Pressure as a control on the volume per atom of GaN (wurtzite)

We sought the pressure at which the volume per atom of GaN (wurtzite) reached 10.93 Å³ to within 0.03 Å³, using PBEsol calculations in CP2K 2026.2. The available runs covered 0, 3, 6, 9 and 12 GPa and no other settings.

We started at 0 GPa, which gave 11.57 Å³. So far the value had been too high. As pressure lowers the volume per atom, the search continued at 3 GPa, where the result was 11.39 Å³. From a straight line through the last two points, the target lay at about 10.7 GPa. The run at 12 GPa, the nearest setting, gave 10.93 Å³. That result lay close enough to the target of 10.93 Å³, so no further runs were made.